Using r2SCAN in VASP, I calculate the effective hole mass of 10 crystals that contain aluminium one at a time until one reaches 4.0 mₑ within 0.1 mₑ. The crystal structures used here had been relaxed beforehand with PBE.

The table gives the band gap of each candidate, taken from earlier calculations.

```
candidate,structure,band gap (eV)
Al12SbAs8P3,Cm,1.7
Sc4AlN5,R-3m,0.5
Al2GaN3,Immm,3.1
Al4AsP3,R3m,1.7
Al4C3,R-3m,1.7
Al4SbAs3,P-43m,1.1
BaTiAl2O6,P4/mmm,0.6
Al2O3,Ia-3,6.0
BaHfAl2O6,P4/mmm,2.4
LuYAl2O6,I-42m,4.4
```

Among crystals that contain aluminium, a larger band gap has mostly gone with a larger effective hole mass in earlier results, and this guides my choice. My first run is for BaTiAl2O6, and the result is 1.8 mₑ. Since this falls short, the next candidate should have a larger band gap. I choose LuYAl2O6, at 4.4 eV, and get 1.1 mₑ. The result for LuYAl2O6 moved away from the target, against the rule of thumb, so the band gap is not all that counts. I continue the search. Since the value lies below the target, we turn to a crystal with a larger band gap, namely Al2O3 with 6.0 eV, and obtain 4.0 mₑ. This meets the target: Al2O3 has 4.0 mₑ, found in three runs.